### Finding a crystal with a chosen effective hole mass among crystals that contain nitrogen

We search 10 crystals that contain nitrogen for an effective hole mass of 0.68 mₑ, within 0.01 mₑ. Each candidate needs its own calculation. These use LDA in FLEUR. The structures used here come from an earlier relaxation with PBEsol. Previous calculations provide the minimum direct gap for all candidates. They are listed in the following table.

```
candidate  structure  minimum direct gap (eV)
Li2Mg2PN         R3m                    0.604
InBN2           P3m1                    0.850
Sc4InN5         R-3m                    1.297
YAl2GaN4       P-42m                    2.551
Ga2InN3        I-4m2                    0.703
Y2ScGaN4         R3m                    1.279
YSc2Ga2N5        R3m                    1.349
ScAlGaN3        P3m1                    1.918
LaAlInN3        P3m1                    0.634
Y2ScGaN4        R-3m                    1.317
```

Earlier data on crystals that contain nitrogen help here. In these, the effective hole mass is mostly larger where the minimum direct gap is larger. This tells us which candidate to try.

First comes InBN2. The calculated effective hole mass is 0.39 mₑ. The last result is too low. We therefore try Y2ScGaN4 (R-3m), whose minimum direct gap of 1.317 eV is larger. This gives 0.57 mₑ. The result is below the target. The next candidate should have a larger minimum direct gap. We take YSc2Ga2N5, whose minimum direct gap is 1.349 eV. It gives 0.66 mₑ. We are below the target. Next is ScAlGaN3, with a larger minimum direct gap of 1.918 eV. Its result is 0.68 mₑ. This is the crystal we were looking for. The search stops here.